Which of 14 zirconium-doped crystals has a maximum gap near the Fermi level of 1.62 eV, within 0.20 eV? The maximum gap near the Fermi level is calculated for one candidate at a time with HSE06 in the unnamed code.

For each candidate, the distance to the site's neighbours is already known from earlier calculations:

| candidate | crystal structure | defect | mean distance to neighbours (Å) |
|---|---|---|---|
| ZnTe | zinc blende | Zr-doped, cell of 32 atoms | 2.850 |
| Hf2CN4 | P-3m1 | Zr-doped, cell of 28 atoms | 2.110 |
| In4CuAg3Te8 | P-4 | Zr-doped, cell of 32 atoms | 2.818 |
| TaBiO4 | P-1 | Zr-doped, cell of 24 atoms | 2.101 |
| InAs | zinc blende | Zr-doped, cell of 54 atoms | 2.629 |
| BaLaAlS4 | P2_1/m | Zr-doped, cell of 28 atoms | 2.704 |
| MgTi2O5 | Cmcm | Zr-doped, cell of 48 atoms | 2.075 |
| Cu2ZnSnSe4 | I-42m | Zr-doped, cell of 40 atoms | 2.550 |
| HfNb3O6 | R-3 | Zr-doped, cell of 40 atoms | 2.099 |
| In2Si2O7 | C2/m | Zr-doped, cell of 44 atoms | 2.106 |
| Nb2O5 | C2/c | Zr-doped, cell of 28 atoms | 2.096 |
| BaTiS4 | C2/c | Zr-doped, cell of 48 atoms | 2.572 |
| TiS2 | I4_1/amd | Zr-doped, cell of 24 atoms | 2.542 |
| Cu2ZnSnS4 | I-42m | Zr-doped, cell of 32 atoms | 2.423 |

Among zirconium-doped crystals, a larger distance to the site's neighbours has mostly gone with a smaller maximum gap near the Fermi level in earlier results, and the search uses this as a guide.

1. The search starts with Zr-doped InAs, whose maximum gap near the Fermi level comes out as 0.54 eV.
2. That is too low, so a crystal with a smaller distance to the site's neighbours comes next: Zr-doped Cu2ZnSnS4, whose distance to the site's neighbours is 2.423 Å. It gives 1.51 eV.

This crystal is the one that was looked for, so the search ends after two runs.